Using SevenNet with SevenNet-l3i5, we calculate the Debye temperature of 12 crystals that contain silicon, one at a time, looking for a value of 445 K within 10 K.

The following table gives the known mean atomic mass for each candidate.

```
candidate     structure  mean atomic mass (u)
Ni8Si7Ge             R3                  46.2
HfPdSi2            Pmma                  85.3
Sr3Si2Sb4          C2/c                  89.6
Mg2ZnSiO5          Cmme                  24.7
Zr2CoNi3Si4        C222                  53.0
Pd2PtIrSi4           Pm                  89.1
TiCo2RuSi8       P4/mmm                  41.0
Sc2ZrSiO7            Cm                  29.2
ZrHfCoNi3Si4         P2                  61.7
ZrSi               Pnma                  59.7
AlW6Si             Pm-3                 144.8
Pt4Si3Ge5         P-43m                 102.3
```

In earlier results for crystals that contain silicon, crystals with a higher mean atomic mass have usually had a lower Debye temperature. The search makes use of this trend.

We start with Zr2CoNi3Si4. Its Debye temperature is calculated to be 419 K.

Too low. A lower mean atomic mass should help, so Ni8Si7Ge is next, with a mean atomic mass of 46.2 u. It gives 312 K.

Contrary to the rule of thumb, Ni8Si7Ge takes us further from the target. Clearly the mean atomic mass does not decide everything, but we carry on. To bring the value up, we pick a crystal with a lower mean atomic mass: Mg2ZnSiO5, at 24.7 u. This gives 617 K.

The last two results, joined by a straight line, point to a mean atomic mass near 36.8 u. We therefore try TiCo2RuSi8 (41.0 u), the nearest remaining candidate, and obtain 370 K.

A linear estimate from the last two results suggests a mean atomic mass of about 36.1 u. Among those left, Sc2ZrSiO7 is nearest, with 29.2 u. Its result is 449 K.

That is within the tolerance, so the search ends here after five runs.